Target: a volume per atom of 15.721 Å³ within 0.020 Å³ for ZrHfTi2Si4Ge4 (C2). Variable: strain along [100] under uniaxial stress. Calculations: PBEsol, GPAW. The admissible settings are -2.4, -1.2, 0, +1.2 and +2.4 %, and no others.

At 0 %, the first run gives 15.761 Å³. The value so far is too high. Since stretching a crystal usually gives it more volume, the next setting is -2.4 %, on the side this indicates. It gives 15.528 Å³. The target lies between the results at -2.4 % and 0 %, so -1.2 %, between them, is next. It gives 15.647 Å³. No setting meets the target. The neighbouring settings -1.2 % and 0 % give results on either side of 15.721 Å³, but neither lies within the tolerance. The closer is 0 %, with 15.761 Å³. Linear interpolation between the two results reaches the target at about -0.4 %.